**Identifying a crystal with a chosen product of resistivity and mean free path among crystals of space group Pnnm**

Using r2SCAN in the unnamed code, we calculate the product of resistivity and mean free path of 10 crystals of space group Pnnm in sequence until one reaches 9.86 ×10⁻¹⁶ Ω m² within 0.40 ×10⁻¹⁶ Ω m². The table lists the volume per atom for every candidate, taken from previous calculations.

```
candidate  volume per atom (Å³)
PtSn2                      23.3
Ta2C                       13.8
PtSi2                      16.0
Ag2B                       15.2
Mo2C                       12.4
Pt2B                       13.1
Rh2B                       11.9
PtGe2                      17.7
W2C                        12.4
Nb2C                       14.0
```

Among crystals of space group Pnnm, previous calculations indicate that those with a larger volume per atom tend to have a larger product of resistivity and mean free path. The search uses this trend. We start with Nb2C, which gives 15.97 ×10⁻¹⁶ Ω m². To lower the result, the search moves to a smaller volume per atom with Rh2B (11.9 Å³), which gives 9.53 ×10⁻¹⁶ Ω m². No further candidates need to be examined, since this crystal meets the tolerance.